# Which of the crystals that contain hafnium meets a target bulk modulus

Here we search 9 crystals that contain hafnium for a bulk modulus of 120.49 GPa, to within 5.00 GPa. Each candidate is calculated in turn with PET-OMat-S, using UPET 0.3.1. The table below shows each candidate's mean nearest-neighbour distance, as found in earlier calculations.

```
candidate,mean nearest-neighbour distance (Å)
ZrHf2PdSi4 (Pm),2.5478
HfTi3Si8 (C222),2.5557
Zr3HfSi4Ge4 (C222),2.6986
Zr3HfTi2N6 (Cm),2.1991
HfSiC2 (R3m),1.9822
Zr2Hf2TiN5 (R-3m),2.2403
HfWN2 (P-3m1),2.2314
HfNb2WO8 (C2/m),2.0564
Sc3HfCu8 (R3m),2.6391
```

For crystals that contain hafnium, earlier data suggest the mean nearest-neighbour distance and the bulk modulus mostly move in opposite directions: a larger mean nearest-neighbour distance usually means a lower bulk modulus. This steers the search.

The search opens with HfWN2, and the result is 309.38 GPa. The result is above the target. Moving to a larger mean nearest-neighbour distance, we try Zr3HfSi4Ge4 (2.6986 Å), which gives 118.13 GPa. That is a match, which ends the search after two runs.